The mean nearest-neighbour distance of TiVC2 (R-3m) as a function of biaxial strain in the (11-20) plane

The aim was to find the biaxial strain in the (11-20) plane at which TiVC2 (R-3m) has a mean nearest-neighbour distance of 2.0947 Å, to within 0.0020 Å, using PET-OMAD-S calculations in UPET 0.3.1. The available runs are restricted to -2, -1, 0, +1 and +2 %, and intermediate settings were not computed.

At 0 %, the starting point, the result is 2.0855 Å.

Given that stretching a crystal usually moves its atoms apart, a value that is too low points toward +2 %, and the run there gave 2.0937 Å.

This lies within the tolerance around the target of 2.0947 Å, so the search ends after two runs.